# Crystals that contain nitrogen screened for a wanted mean nearest-neighbour distance

The aim was to find, among 11 crystals that contain nitrogen, a crystal with a mean nearest-neighbour distance of 1.871 Å within 0.030 Å. Calculations used PBEsol in Quantum ESPRESSO, one candidate after another. The known mean atomic mass of every candidate is listed below.

| candidate | mean atomic mass (u) |
|---|---|
| Al4PN3 (P3m1) | 23 |
| MnCrN2F2 (Cmm2) | 29 |
| ZrHfVN3 (Imm2) | 60 |
| Al5GaN6 (P3m1) | 24 |
| Zr2Hf4C5N (Pm) | 81 |
| Ga2InN3 (P3m1) | 49 |
| Ta2NbVN4 (Pmm2) | 70 |
| MnCN2 (P-6m2) | 24 |
| TaNb3VN5 (R3m) | 58 |
| ScInBiN3 (I4mm) | 68 |
| NaNO2 (Imm2) | 17 |

For crystals that contain nitrogen, earlier results show that the mean nearest-neighbour distance is mostly larger where the mean atomic mass is higher. The search made use of this.

The first calculation, for ZrHfVN3, gives 1.995 Å. The result exceeds the target. Ga2InN3, with its lower mean atomic mass of 49 u, gives 1.969 Å. To lower the result, we chose MnCrN2F2, whose mean atomic mass is lower (29 u). This gives 1.857 Å. It is therefore the crystal we were looking for. The search took three runs.